At which share of S replaced by As does TaMoS4 (P-6m2) have a lattice parameter c of 11.9943 Å, to within 0.0100 Å? We address this with PBE+D3(BJ) calculations in GPAW. The set of possible settings was limited to 0, 2.78, 6.25 and 25 %.

The starting point is 6.25 %. It gives 12.0999 Å.

The target is lower than this. A second point at 2.78 % is taken to find the direction. It returns 12.0222 Å.

The last step went the right way but not far enough. The next run is at 0 %, further on. It gives 11.9943 Å.

The tolerance is met, and the search stops after three runs.